The candidates are 12 crystals with the rock-salt structure that contain sulfur, and the target is a Debye temperature of 247 K, within 10 K. Calculations with PET-OMAD-S in UPET 0.3.1 treat them one at a time.

Earlier calculations give the volume per atom of each candidate, listed in the table below.

```
candidate  volume per atom (Å³)
YS                         20.3
LuS                        18.8
ScS                        17.0
CdS                        19.7
NiS                        12.6
LaS                        24.7
BaS                        31.9
ZnS                        15.8
CaS                        22.3
ZrS                        17.2
SrS                        26.6
MgS                        17.4
```

The choice is guided by earlier results for crystals with the rock-salt structure that contain sulfur: in these, a larger volume per atom mostly comes with a lower Debye temperature.

1. The first candidate is NiS, with a Debye temperature of 390 K.
2. Since the result exceeds the target, the next choice is CdS, whose volume per atom of 19.7 Å³ is larger. It yields 299 K.
3. A linear estimate from the last two results places the target near a volume per atom of 23.8 Å³. The closest remaining candidate is LaS (24.7 Å³), which yields 260 K.
4. A straight line through the last two results puts the target at a volume per atom of about 26.4 Å³. Of the remaining candidates, SrS comes nearest with 26.6 Å³ and gives 325 K.
5. With SrS, the result moved the wrong way, a sign that the volume per atom does not determine everything. The search proceeds nonetheless. A value that is too high calls for a larger volume per atom, so BaS, whose volume per atom is 31.9 Å³, is calculated next, giving 243 K.

This is the crystal sought, and the search ends.